Adjusting biaxial strain in the (001) plane to reach a specified density of states near the Fermi level in Ga2PN (P4/mmm)

Which biaxial strain in the (001) plane gives Ga2PN (P4/mmm) a density of states near the Fermi level of 0.23 states/eV per atom, to within 0.01 states/eV per atom? This is determined by calculations with HSE06 in the unnamed plane-wave code. Only the settings -2.4, -1.2, 0, +1.2 and +2.4 % are available for runs.

The first run, at +2.4 %, gives 0.37 states/eV per atom.

The value from the first run, taken at a range limit, exceeds the target. The search continues on the one open side with 0 %, which gives 0.31 states/eV per atom.

A linear estimate from the last two runs puts the target near -3.2 %. The next run is at -2.4 %, the closest setting available, and gives 0.23 states/eV per atom.

This is within the tolerance, and the search ends after three runs.